Finding the biaxial strain in the (111) plane at which SrGeO3 (cubic perovskite) reached the mean nearest-neighbour distance we wanted

What we set out to find was the biaxial strain in the (111) plane that brought the mean nearest-neighbour distance of SrGeO3 (cubic perovskite) to 2.063 Å within 0.002 Å, using r2SCAN calculations in GPAW. Only the settings -3.6, -2.4, -1.2 and 0 % are admissible for the calculations.

The first run, at −1.2 %, gave 2.046 Å.

Since stretching a crystal usually moves its atoms apart, and our value was too low, we went to 0 % next. It came out at 2.062 Å.

That fell inside the tolerance, and we were done after two runs.